Tuning the mean nearest-neighbour distance of SiSe2 (CdI2 type) by biaxial strain in the (0001) plane

At what biaxial strain in the (0001) plane would the mean nearest-neighbour distance of SiSe2 (CdI2 type) reach 2.460 Å, within 0.001 Å? Calculations with MACE-MPA-0+D3(BJ) in MACE were used to find out. Only a fixed set of settings was available for the simulations: 0, +0.75, +1.5 and +2.25 %.

The first run, at +2.25 %, gave 2.484 Å. With the current value too high, the search drew on a basic fact: stretching a crystal usually moves its atoms apart. Following it, the next run was made at +1.5 % and gave 2.476 Å. A linear estimate from the last two runs put the target near 0.00 %, so the run was made at 0 %, the closest setting available. It gave 2.460 Å. The value was within the tolerance of the target, which ended the search after three runs.

For reference, the runs appear below in the sequence in which they were performed.

```
strain (%)  mean nearest-neighbour distance (Å)
2.25                                      2.484
1.5                                       2.476
0                                         2.460
```